Which share of Cu replaced by Au gives Mn3Cu3Sn2 (Amm2) a mean nearest-neighbour distance of 2.785 Å, within 0.006 Å? Calculations with MACE-MPA-0 in MACE will tell us. The runs available to us cover 0, 33.3, 66.7 and 100 %, and nothing in between.

Starting with 0 %, the result is 2.642 Å.
Because the first run used an extreme setting and undershot, every remaining candidate lies on the same side. Next up is 66.7 %, and it comes out at 2.783 Å.
That is within the tolerance, so we stop.